Controlling the minimum direct gap of LiF (rock salt) by pressure

At what pressure does the minimum direct gap of LiF (rock salt) reach 13.853 eV within 0.100 eV? Runs with PBE0 in Quantum ESPRESSO 7.5 settle this. All structures were first relaxed with PBEsol and then used for these calculations. Calculations are available only at 0, 5, 10, 15 and 20 GPa, so the answer must be chosen from these settings.

At 0 GPa, the starting point, the result is 12.320 eV. The opening run, at the outermost setting, returned a value that is too low. The remaining candidates all lie on one side of it, so 10 GPa follows, with a result of 13.435 eV. A linear estimate from the last two results puts the target at about 13.7 GPa, so the run is made at 15 GPa, the closest setting available, and gives 13.898 eV. The target of 13.853 eV is thereby reached within the tolerance, after three runs in total.